Which of 11 crystals that contain germanium has a band gap of 2.66 eV, within 0.10 eV? The band gap is calculated for one candidate at a time with r2SCAN in VASP 6.6.1.

The following table gives the mean nearest-neighbour distance of the candidates, taken from earlier calculations.

| candidate | structure | mean nearest-neighbour distance (Å) |
|---|---|---|
| RuGe | P2_13 | 2.4510 |
| Si3Ge4Sn3 | R3m | 2.4920 |
| Pd5RuGe3 | Amm2 | 2.4834 |
| Si5Ge3PbC3 | P3m1 | 2.1134 |
| Y2Au2GeSn | P3m1 | 2.8129 |
| Ge5Te3Se2 | R-3m | 2.9030 |
| Zr2SiGeO8 | P2/m | 1.8915 |
| Si3Ge3N8 | Imm2 | 1.8532 |
| LaGeNO2 | I2_12_12_1 | 2.0461 |
| TiGeO4 | P6_3mc | 1.7456 |
| ZrAgGe2 | P4/nmm | 2.7595 |

Earlier results for crystals that contain germanium show that those with a larger mean nearest-neighbour distance mostly have a smaller band gap. This rule guides the choice of the next candidate.

The first calculation is for LaGeNO2 and gives 0.43 eV. The value is short of the target, so a crystal with a smaller mean nearest-neighbour distance comes next. For TiGeO4, with 1.7456 Å, the result is 4.83 eV. From the last two results, a straight line points to a mean nearest-neighbour distance near 1.8938 Å. Zr2SiGeO8 is nearest among those left, with 1.8915 Å, and gives 1.99 eV. Linear estimate from the last two results: mean nearest-neighbour distance about 1.8571 Å. The nearest remaining candidate, Si3Ge3N8 at 1.8532 Å, gives 2.69 eV. This crystal meets the target of 2.66 eV within the tolerance. The search ends here, after four runs.